Using UPET 0.3.1 and PET-OMAD-S, we sought the biaxial strain in the (100) plane at which the in-plane stress of Al4Ni3 (C2/m) comes to -3.828 GPa, with a tolerance of 0.400 GPa. Runs are available only at -2.4, -1.2, +1.2 and +2.4 %.

At -1.2 %, the starting value is -1.963 GPa.

Because more stretching needs more tensile stress, a result that is too high points to -2.4 %. That run gives -3.824 GPa. The target, -3.828 GPa, is met within tolerance, and the search ends.